**Finding the strain along [0001] under uniaxial stress at which WMoTeSe3 (P3m1) reaches a chosen density**

Using VASP and PBE+D3(BJ), we look for the strain along [0001] under uniaxial stress at which the calculated density of WMoTeSe3 (P3m1) equals 8.615 g/cm³, allowing a deviation of 0.009 g/cm³. The set of possible settings is fixed: runs can be made at -2.4, -1.6, -0.8 and 0 %, but not at any other value.

At 0 %, where we start, the calculation gives 8.557 g/cm³. Our current result is too low, and we know that stretching a crystal usually lowers its density. This tells us which side of the range to search, and the next run, with -0.8 %, gives 8.616 g/cm³. That meets the target of 8.615 g/cm³: at -0.8 % the value is 8.616 g/cm³, and the search ends after two runs. An interpolation between the runs places the exact value of 8.615 g/cm³ at about -0.786 %.